To identify, among 9 crystals of three elements, a crystal with a minimum direct gap of 5.262 eV to within 0.200 eV, r2SCAN+D3(BJ) calculations in VASP are carried out for one candidate after another. Structural relaxation had been carried out in advance with PBE.

The candidates, together with their mean atomic mass, already known, are set out below.

| candidate | mean atomic mass (u) |
|---|---|
| RbAu3O2 (P-3m1) | 118 |
| CaCO3 (Pnma) | 20 |
| AlGa4Sb5 (R3m) | 91 |
| Lu4S3O3 (Cm) | 84 |
| CuSbS2 (Pnma) | 62 |
| AlB5N6 (P3m1) | 14 |
| CsAuF2 (R-3m) | 92 |
| GaCuO2 (P6_3/mmc) | 41 |
| ZnSiN2 (R3m) | 30 |

Earlier results for crystals of three elements show that those with a higher mean atomic mass mostly have a smaller minimum direct gap, and this guides the choice of candidate.

1. Starting with Lu4S3O3, one obtains a minimum direct gap of 2.329 eV.
2. As the result falls short of the target, the next candidate should have a lower mean atomic mass. ZnSiN2, with 30 u, yields 0.958 eV.
3. With ZnSiN2, the value has moved in the wrong direction, so factors other than the mean atomic mass must play a part. The search goes on. To raise the result, a candidate with a lower mean atomic mass is needed, and AlB5N6 (14 u) is calculated next, giving 5.224 eV.

This is the crystal that was sought, and the search ends after three runs.